**Finding the pressure at which Sb2Te3 (R-3m) reaches a target lattice parameter a**

Problem: for Sb2Te3 (R-3m), which pressure brings the lattice parameter a to 4.313 Å within 0.004 Å? Each trial is a PBE+D3 calculation in CP2K 2026.2. The available settings are limited to 0, 1, 2 and 4 GPa.

Run 1, at 4 GPa, gives 4.272 Å.
Because pressure usually shortens the lattice parameters, a result that is too low calls for 1 GPa next. It gives 4.336 Å.
A linear estimate gives about 2.1 GPa. The nearest setting that can be run is 2 GPa. It gives 4.314 Å.
This is within the tolerance, and the search stops here, after three runs.